This section searches 11 crystals that contain iron for a mean nearest-neighbour distance of 2.574 Å, with a tolerance of 0.030 Å. The calculations use PBE in the unnamed plane-wave code and proceed candidate by candidate.

For each candidate, the mean atomic mass is known in advance, as listed below.

```
candidate   structure  mean atomic mass (u)
MnFe4Co2Pt     P4/mmm                    74
FeCo3B2          Fmm2                    42
FeAgSnSb       Pmn2_1                   101
Fe3Co4Pd5        Pmmm                    78
Ba4FeNiO8          Pc                    57
Na3LiFe4O8         P1                    27
FeCuRh2F12        P-1                    35
MnFe6Co        P4/mmm                    56
Fe7Co5Pt2        Cmmm                    77
Hf2FeAgO6          R3                    62
FePdB2         Pmn2_1                    46
```

Among crystals that contain iron, a higher mean atomic mass has mostly gone with a larger mean nearest-neighbour distance in earlier results. The search uses this to choose among the candidates. We begin with Ba4FeNiO8, which gives 2.040 Å. The value lies below the target. A higher mean atomic mass is called for, and Fe3Co4Pd5, at 78 u, gives 2.607 Å. The straight line through the previous two results points to a mean atomic mass of about 77 u. The nearest candidate left is Fe7Co5Pt2, whose mean atomic mass is 77 u. The result is 2.474 Å. The search ends without a match. On the results so far and the rule that guided the search, the wanted crystal should have a mean atomic mass between 77 u and 78 u. None of the untried candidates lies in that range. The closest result was that of Fe3Co4Pd5, at 2.607 Å.